Goal: among 10 crystals that contain aluminium, one with an effective hole mass of 0.289 mₑ, within 0.040 mₑ. The effective hole mass is calculated per candidate with rSCAN in VASP. The table below lists the minimum direct gap of each candidate from earlier calculations.

| candidate | minimum direct gap (eV) |
|---|---|
| Al3Ga3In2N8 (Pm) | 1.50 |
| Al3InSb4 (R3m) | 1.16 |
| ScAlO3 (R3c) | 5.34 |
| Y3Al2BN6 (P3m1) | 2.30 |
| AlGa2N3 (I-4m2) | 2.94 |
| AlAs (wurtzite) | 2.25 |
| AlGa2P3 (I-4m2) | 2.07 |
| Al3InP4 (R3m) | 2.45 |
| AlP (zinc blende) | 3.90 |
| GaAlSb2 (P-4m2) | 0.84 |

The search is guided by earlier results for crystals that contain aluminium: where the minimum direct gap is larger, the effective hole mass is mostly larger too.

First we calculate Y3Al2BN6: the effective hole mass is 2.090 mₑ.

This is too high, so the next candidate has a smaller minimum direct gap: GaAlSb2, with 0.84 eV. It gives 0.127 mₑ.

Drawing a straight line through the last two results gives a minimum direct gap of about 0.96 eV for the target. Next, then, is Al3InSb4 (1.16 eV), with 0.176 mₑ.

A straight line through the last two results puts the target at a minimum direct gap of about 1.90 eV. Of those left, AlGa2P3 comes nearest (2.07 eV), and it gives 0.272 mₑ.

The result matches the target of 0.289 mₑ, so this is the crystal sought. The search ends after four runs.